The goal is a volume per atom of 14.36 Å³ for Ti3Ru7W3 (R3m), within 0.04 Å³. We vary the biaxial strain in the (0001) plane and calculate each setting with PBEsol in VASP 6.6.1. We can run the calculations only at -2.4, -1.2, 0, +1.2 and +2.4 %.

Our first run uses −1.2 % and returns 14.58 Å³. With the value too high, we turn to −2.4 %, because stretching a crystal usually gives it more volume. This run gives 14.38 Å³. With this result inside the tolerance, the search is complete.